### Finding the share of Ni replaced by Pt that gives LaNi5 (P6/mmm) a set volume per atom

We want the share of Ni replaced by Pt at which the volume per atom of LaNi5 (P6/mmm) reaches 17.299 Å³, within 0.200 Å³. SevenNet-l3i5 calculations in SevenNet 0.13.0 answer this. Only a fixed set of settings is available: 0, 20, 60, 80 and 100 %.

The search starts at 0 %, with a result of 14.241 Å³.

With the first run placed at the extreme end of the range and its result too low, the search could only move in one direction. 60 % was therefore tried next, giving 17.317 Å³.

The result is within the tolerance, so no further run is needed.